Search for a target formation energy among crystals that contain indium

I go through 11 crystals that contain indium one by one, calculating the formation energy with PBEsol in Quantum ESPRESSO, until one is within 0.08 eV/atom of −1.52 eV/atom.

For each candidate the volume per atom is already known from earlier calculations, as follows.

| candidate | structure | volume per atom (Å³) |
|---|---|---|
| MgGaInO4 | R3m | 11.65 |
| LiIn2CuF8 | C2/m | 13.00 |
| In2CdSnO6 | P-6m2 | 13.67 |
| Sc5In2N7 | C2/m | 11.54 |
| In6TeO12 | R-3 | 12.38 |
| InCu3O2 | Cmce | 15.32 |
| Ga3InP4 | P3m1 | 21.34 |
| In2TeC | R3m | 24.32 |
| InAg3Au | R3m | 17.86 |
| AlGaIn2Sb3As | Amm2 | 30.04 |
| AlGaIn2N4 | P-42m | 13.06 |

I go by a trend from earlier results for crystals that contain indium: the ones with a larger volume per atom mostly also have a higher formation energy.

For In2CdSnO6, the first candidate, the formation energy is −1.36 eV/atom.

Since the value is too high, I pick In6TeO12, whose volume per atom is smaller at 12.38 Å³. Result: −1.51 eV/atom.

That is the one. I stop here.